**Searching crystals of space group I4/mmm that contain phosphorus for a crystal with a target mean nearest-neighbour distance**

This search looks through 10 crystals of space group I4/mmm that contain phosphorus for a mean nearest-neighbour distance of 2.8064 Å, within 0.0200 Å. I ran SevenNet-0 calculations in SevenNet for one candidate after another.

The table below lists the mean atomic mass of each candidate, which was already known.

| candidate | mean atomic mass (u) |
|---|---|
| SrRh2P2 | 71.1 |
| LaFe2P2 | 62.5 |
| LaRu2P2 | 80.6 |
| BaMnBiP | 108.1 |
| LaCo2P2 | 63.7 |
| Zr4P4C | 55.6 |
| Ti2Ta2PN3 | 66.3 |
| BaRh2P2 | 81.0 |
| BaRu2P2 | 80.3 |
| Sr4P2O | 61.2 |

For crystals of space group I4/mmm that contain phosphorus, earlier results show that a higher mean atomic mass mostly goes with a larger mean nearest-neighbour distance, and I choose the next candidate on that basis.

1. I started with Ti2Ta2PN3 and obtained 2.1947 Å.
2. The result is below the target. Next came BaMnBiP, with a higher mean atomic mass of 108.1 u, which gave 2.8920 Å.
3. Since the value exceeds the target, I took BaRh2P2, whose mean atomic mass is lower at 81.0 u. The result was 2.5803 Å.

The search closes without a match. Judging by the guiding rule and what I have computed so far, the mean atomic mass of the wanted crystal should be between 81.0 u and 108.1 u. Among the candidates I have not yet tried, none lies in this window. The nearest value I obtained was BaMnBiP's, at 2.8920 Å.